The task is to find, among 14 crystals that contain lead, a crystal whose effective electron mass is 0.679 mₑ within 0.020 mₑ. We use PBE in GPAW 26.7.0 and calculate one candidate after the other. The structures used here come from an earlier relaxation with PBEsol. The table below lists the band gap for each candidate, taken from earlier calculations.

| candidate | band gap (eV) |
|---|---|
| BaSrZrPbO6 (F-43m) | 2.60 |
| BaPbS2 (R-3m) | 1.81 |
| Pb4SeS3 (Imma) | 0.31 |
| CdPbSe2 (P3m1) | 0.93 |
| BaZr2PbO6 (Amm2) | 3.49 |
| ZrSnPb2O6 (Fm-3m) | 2.55 |
| Pb3SeS2 (P31m) | 1.17 |
| SiPbS4 (I-4) | 0.86 |
| GeSnPb2S6 (Amm2) | 1.24 |
| PbSb2O6 (P-31m) | 1.97 |
| TaPb2BiO6 (Fm-3m) | 0.48 |
| Sr2ZrPbO6 (P4mm) | 1.04 |
| SnPb3F8 (Pm-3m) | 3.53 |
| Sr2ZrPbO6 (I4/m) | 2.41 |

For crystals that contain lead, a larger band gap mostly goes with a larger effective electron mass, according to earlier results. This helps us decide which candidate to try.

First we calculate Sr2ZrPbO6 (I4/m) and obtain 0.393 mₑ. The value is too low, so we choose SnPb3F8, which has a larger band gap of 3.53 eV. The calculation gives 0.681 mₑ. That meets the target of 0.679 mₑ within the tolerance, so this is the crystal we wanted.